Searching among crystals that contain arsenic for a chosen mean nearest-neighbour distance

The question is which of 10 crystals that contain arsenic has a mean nearest-neighbour distance of 2.6072 Å, to within 0.0200 Å. Candidates are calculated one after the other with PET-MAD-S 1.6 in UPET 0.3.1. The mean atomic mass of each candidate needs no new calculation. It is given in the table below.

| candidate | structure | mean atomic mass (u) |
|---|---|---|
| AlGa3As2N2 | P3m1 | 52 |
| Al5As4P | I-4m2 | 47 |
| Cu3AsSe2S2 | Cmm2 | 61 |
| TaAs | WC type | 128 |
| Al2Ga2Sb3As | P3m1 | 79 |
| Al5InSb5As | Pm | 78 |
| Ga3InAs4 | P-4m2 | 78 |
| Al3BAs4 | Amm2 | 49 |
| Ga3InAsN3 | P3m1 | 55 |
| AlIn2As3 | Cmc2_1 | 80 |

Among crystals that contain arsenic, the mean atomic mass and the mean nearest-neighbour distance mostly rise together, according to earlier results. The search uses this relation.

1. Al3BAs4 is calculated first. The result is 2.2858 Å.
2. The result is below the target. Moving to a higher mean atomic mass leads to AlIn2As3, whose mean atomic mass is 80 u. The calculation gives 2.5445 Å.
3. The value falls short of the target, so the search moves to a higher mean atomic mass. The next candidate, TaAs, has 128 u. It yields 2.6206 Å.

This crystal meets the target of 2.6072 Å within the tolerance. Three runs were needed in total.